Which of 16 crystals that contain phosphorus comes to a maximum zone-centre phonon frequency without LO shift of 309.2 cm⁻¹, within 20.0 cm⁻¹, was determined through successive PBE calculations in SIESTA, one candidate per run.

The bulk modulus of each candidate is known from earlier calculations and is listed in the following table.

```
candidate            bulk modulus (GPa)
In2AsP (P-4m2)                     51.1
BP (zinc blende)                  160.5
InP (wurtzite)                     60.4
AlInP2 (R3m)                       68.7
Al2PN (P3m1)                      106.2
Ga2AsP (P-4m2)                     70.0
B2PN (R3m)                        206.8
Mg3P2 (P-3m1)                      60.0
Co2P (antifluorite)               228.3
BP (wurtzite)                     159.3
AlIn2AsP2 (I-4m2)                  63.4
NaCdP (P6_3mc)                     29.0
Cu3SbP (Pmm2)                      78.0
AlGaSbP (R3m)                      60.2
NaP (P4/mmm)                       46.1
InBAsP (Pmm2)                      79.9
```

In earlier results for crystals that contain phosphorus, the bulk modulus and the maximum zone-centre phonon frequency without LO shift mostly rise together, and this relation guided which candidate came next.

The first candidate is AlGaSbP, whose maximum zone-centre phonon frequency without LO shift comes out as 365.6 cm⁻¹. Too high a value calls for a lower bulk modulus, so In2AsP, with 51.1 GPa, follows and gives 301.6 cm⁻¹. Its result meets the target of 309.2 cm⁻¹ within the tolerance, which identifies it as the crystal sought.